Searching crystals of space group P2_1/c for a target minimum direct gap

We want to find, among 11 crystals of space group P2_1/c, one with a minimum direct gap of 3.36 eV give or take 0.20 eV. Each candidate is calculated in turn using GPAW with PBE0@PBE. We started from structures that had been relaxed with r2SCAN. The following table gives the mean atomic mass of each candidate, known before the search starts.

```
candidate,mean atomic mass (u)
ZrHfO4,55.62
HfSnO4,60.20
HgP4,64.90
ZrO2,41.07
NaHSO4,17.15
K6Si2O7,26.85
TaNO,70.32
Na3YCl6,37.06
YNbO4,40.97
RbBSe3,66.64
NaTeHO4,30.80
```

Among crystals of space group P2_1/c, a higher mean atomic mass has mostly gone with a smaller minimum direct gap in earlier results, and the search uses this to choose candidates. For NaTeHO4, the first candidate, we get 5.06 eV. We need to come down, so we try YNbO4, whose mean atomic mass of 40.97 u is higher. The calculation gives 4.79 eV. The result is above the target. Next is ZrHfO4, whose mean atomic mass is higher at 55.62 u, and it comes out at 6.40 eV. For ZrHfO4, the value went the wrong way despite the rule of thumb. The mean atomic mass does not tell the whole story. We need to come down, so we try RbBSe3, whose mean atomic mass of 66.64 u is higher. The calculation gives 3.39 eV. This is the crystal we were looking for, and the search ends here.